Of 12 crystals that contain silver, one was sought with a bulk modulus of 34.30 GPa, within 5.00 GPa. The bulk modulus was calculated candidate by candidate, using PBE in VASP. The volume per atom of each candidate was already known from earlier calculations:

| candidate | volume per atom (Å³) |
|---|---|
| Ag3Br2Cl (P-3m1) | 23.91 |
| Zn2AgAu (Heusler) | 16.10 |
| Cu3AgO2 (R-3m) | 14.74 |
| Ag4SO (P-43m) | 22.20 |
| Co2Ag (CdI2 type) | 13.32 |
| AgIr (P4/nmm) | 16.08 |
| Cs2CrAgCl6 (P-3m1) | 31.31 |
| InCdAg2 (Pmm2) | 20.20 |
| AlGaAg2S4 (I-4) | 21.85 |
| LiMg2Ag (Heusler) | 18.62 |
| Al2CuAg (Pmm2) | 15.36 |
| CuAgBr2 (P3m1) | 26.98 |

Guide for the choice: in earlier results for crystals that contain silver, those with a larger volume per atom mostly had a lower bulk modulus. The first crystal calculated was Ag4SO, with a result of 55.63 GPa. The last result was above the target. Next was Ag3Br2Cl, chosen for its larger volume per atom of 23.91 Å³, and it gave 39.92 GPa. Result too high. Moved to a larger volume per atom with CuAgBr2 (26.98 Å³): 33.03 GPa. That matched the target of 34.30 GPa within the tolerance, and the search among crystals stopped here.